**Setting the minimum direct gap of CsPbBr3 (cubic perovskite) by pressure**

At which pressure does the minimum direct gap of CsPbBr3 (cubic perovskite) reach 1.71 eV, within 0.02 eV? Calculations with PBE in FLEUR answer this question. Runs are restricted to 0, 0.5, 1 and 2 GPa, and no intermediate settings can be computed.

The first run, at 0 GPa, gives 1.79 eV. A value that is too high, from a first run at an extreme setting, leaves settings on one side only. Next in line was 1 GPa, which gave 1.62 eV. According to a straight line through the last two runs, about 0.47 GPa should meet the target. The run at 0.5 GPa, the closest setting, gives 1.71 eV. The target of 1.71 eV is met within the tolerance, and no further runs are needed.